**Screening crystals of three elements for a target formation energy**

This section searches 11 crystals of three elements for one with a formation energy of -0.4112 eV/atom, within 0.1000 eV/atom, calculating one candidate at a time with PBEsol in CP2K.

For each candidate, the table gives the known mean atomic mass.

| candidate | structure | mean atomic mass (u) |
|---|---|---|
| Al2AsP | Pmn2_1 | 39.96 |
| La3YO6 | Pm | 60.16 |
| Ta3NbSi4 | Pmmm | 93.51 |
| GaAlN2 | C2 | 31.18 |
| Ru5Si3Ge2 | P2/m | 73.49 |
| ZrGe3O8 | C2/m | 36.43 |
| HfVN2 | R3m | 64.36 |
| MgTi4O8 | R-3m | 26.44 |
| NbCo2Mo | Cmmm | 76.68 |
| HfZnN2 | P3m1 | 67.97 |
| Pd4SnN4 | P-43m | 66.71 |

In earlier results for crystals of three elements, those with a higher mean atomic mass were mostly the ones with a higher formation energy. This is used to pick the next candidate.

The first candidate is ZrGe3O8, with a formation energy of -2.0282 eV/atom. The next candidate, HfVN2, has a higher mean atomic mass (64.36 u), as the last result was too low. It gives -1.2866 eV/atom. Too low. Moving to a higher mean atomic mass, the next choice is NbCo2Mo (76.68 u), which yields 0.0052 eV/atom. According to a straight line through the last two results, the target corresponds to a mean atomic mass near 72.71 u. Ru5Si3Ge2, whose mean atomic mass of 73.49 u is closest among those left, yields -0.4899 eV/atom. The target of -0.4112 eV/atom is met within the tolerance by this crystal, and no further candidates are needed.